We sought the share of Se replaced by P at which the distance to the site's neighbours of HfSe2 (sheet) reaches 2.4870 Å, within 0.0008 Å, using PBEsol calculations in the unnamed code. Only the settings 0, 3.12, 5.56 and 12.5 % are accessible in the present set of runs.

The first run, at 0 %, gives 2.6761 Å.

5.56 % was tried next, because the first run, made at the end of the range of settings, gave a value that was too high and left candidates on one side only. It gave 2.4867 Å.

No further settings were tried, as this value falls within the tolerance. The search thus required two runs.

By interpolation between the calculated points, 2.4870 Å is attained at about 5.55 %.